# Search among films that contain bismuth for a crystal with the wanted band gap

Which of 11 films that contain bismuth has a band gap of 0.81 eV, within 0.03 eV? We calculate the band gap for one candidate at a time with PBEsol in the unnamed plane-wave code. Earlier calculations give the mean nearest-neighbour distance of each candidate, as listed below.

```
candidate           crystal structure                     film  mean nearest-neighbour distance (Å)
Ga4CdBi4S(010)                    R3m                    4.4 Å                                 2.59
LaNiBi(110)              half-Heusler                    9.4 Å                                 2.64
AgSnBi(11-20)                    R-3m                    9.0 Å                                 2.82
Ti10Ta5Bi3As2(110)                  –  12 Å, As at the surface                                 2.76
Ga2In2BiP3(010)                    Cm                   10.2 Å                                 2.45
Sr2Ca2BiSbO(100)                 I4mm                    4.8 Å                                 2.68
PtBi2(001)                       Pa-3                    6.7 Å                                 2.69
Sr2Ca2Bi2O(100)                  Imm2                    7.2 Å                                 2.69
Al3BiAs2(100)                   I-4m2                    8.3 Å                                 2.49
Y2BiO2(101)                    I4/mmm                    3.7 Å                                 2.33
SrBi2O6(11-20)                  P-31m                    8.4 Å                                 2.11
```

Among films that contain bismuth, a larger mean nearest-neighbour distance mostly goes with a smaller band gap, according to earlier results. The search uses this to choose among the candidates.

The first candidate is AgSnBi(11-20), with a band gap of 0.00 eV. Too low, so we turn to Ga2In2BiP3(010), whose mean nearest-neighbour distance of 2.45 Å is smaller. It gives 0.63 eV. We next calculate Y2BiO2(101), whose mean nearest-neighbour distance of 2.33 Å lies nearest to the estimate of about 2.34 Å from a straight line through the last two results. It gives 0.00 eV. For Y2BiO2(101), the rule of thumb fails: the result moves away from the target. The mean nearest-neighbour distance is therefore only a rough guide, and we keep searching. Since the value is too low, the next choice is SrBi2O6(11-20), with a smaller mean nearest-neighbour distance of 2.11 Å. The calculation returns 0.83 eV. This crystal is the one the search looks for, so the search ends here.